A bulk modulus of 88.74 GPa, to within 8.00 GPa, is the aim of a search among 16 crystals of space group Cm. Candidates are calculated one at a time with PET-OMAD-S in UPET.

The table below lists the volume per atom of the candidates as known from earlier calculations.

| candidate | volume per atom (Å³) |
|---|---|
| Mg2Cd2SeS3 | 24.48 |
| TiTa4NbC6 | 10.79 |
| Ga2In4As3N3 | 19.51 |
| Zr2Hf3C2N3 | 11.90 |
| Zn2CdSe2S | 22.98 |
| Al3Ga3SbAs3P2 | 22.74 |
| Bi2Sb2Te5Se | 31.73 |
| Zr2HfMoC4 | 11.82 |
| Al6Ga4InBSb12 | 28.17 |
| GaInS3 | 21.03 |
| Al4GaIn3As2P6 | 22.77 |
| Zn3CdTeSe2S | 24.25 |
| Al2GaIn3As3P3 | 24.07 |
| GaIn2AsP2 | 24.44 |
| SiSnC | 16.58 |
| Ge11Sn | 23.76 |

Earlier results for crystals of space group Cm show that a larger volume per atom mostly goes with a lower bulk modulus. This is used to guide the choice. GaIn2AsP2 is calculated first and yields 63.47 GPa. This is too low, so a crystal with a smaller volume per atom is taken next: Al3Ga3SbAs3P2, with 22.74 Å³. It gives 66.94 GPa. With a straight line through the last two results, the target is placed at a volume per atom of about 12.06 Å³. Of the candidates left, Zr2Hf3C2N3 is nearest, at 11.90 Å³, and the result is 236.70 GPa. A volume per atom of about 21.35 Å³ is estimated for the target by a straight line through the last two points. GaInS3, with 21.03 Å³, comes nearest and yields 57.89 GPa. A straight line through the last two results places the target at a volume per atom of about 19.45 Å³. Of the remaining candidates, Ga2In4As3N3 comes nearest (19.51 Å³) and gives 85.66 GPa. The crystal sought is thus found after five runs.